Screening films with (10-10) faces by surface energy

Using PBE in Quantum ESPRESSO, we calculate the surface energy of 12 films with (10-10) faces one after another until one reaches 2.248 J/m² within 0.100 J/m². Earlier calculations provide the mean nearest-neighbour distance for every candidate, as the following table shows.

<table>
<tr><th>candidate</th><th>crystal structure</th><th>film</th><th>mean nearest-neighbour distance (Å)</th></tr>
<tr><td>TaW2(10-10)</td><td>P-3m1</td><td>3.9 Å</td><td>2.510</td></tr>
<tr><td>Hf3CN2(10-10)</td><td>P-3m1</td><td>8.4 Å</td><td>2.142</td></tr>
<tr><td>ZrTiN2(10-10)</td><td>R-3m</td><td>3.6 Å</td><td>2.046</td></tr>
<tr><td>Al3GaIn2N6(10-10)</td><td>P31m</td><td>14.8 Å</td><td>1.930</td></tr>
<tr><td>Zn(10-10)</td><td>hcp</td><td>13.8 Å</td><td>2.656</td></tr>
<tr><td>WMoC2(10-10)</td><td>P-3m1</td><td>5.1 Å</td><td>2.110</td></tr>
<tr><td>NiBi(10-10)</td><td>NiAs type</td><td>7.2 Å</td><td>2.607</td></tr>
<tr><td>AlN(10-10)</td><td>wurtzite</td><td>5.4 Å</td><td>1.802</td></tr>
<tr><td>CsInI2(10-10)</td><td>P-3m1</td><td>4.5 Å</td><td>3.505</td></tr>
<tr><td>Co(10-10)</td><td>hcp</td><td>6.5 Å</td><td>2.435</td></tr>
<tr><td>HfMoP(10-10)</td><td>P-62m</td><td>18.0 Å</td><td>2.567</td></tr>
<tr><td>HgTe(10-10)</td><td>P3_121</td><td>6.8 Å</td><td>2.756</td></tr>
</table>

Earlier results for films with (10-10) faces show that those with a larger mean nearest-neighbour distance mostly have a lower surface energy, and this trend guides the choice among the candidates. The first candidate, Hf3CN2(10-10), gives 2.656 J/m². The value exceeds the target, and we choose Co(10-10), whose mean nearest-neighbour distance is larger at 2.435 Å. It gives 2.289 J/m². With this result, the search finds the crystal that matches the target of 2.248 J/m².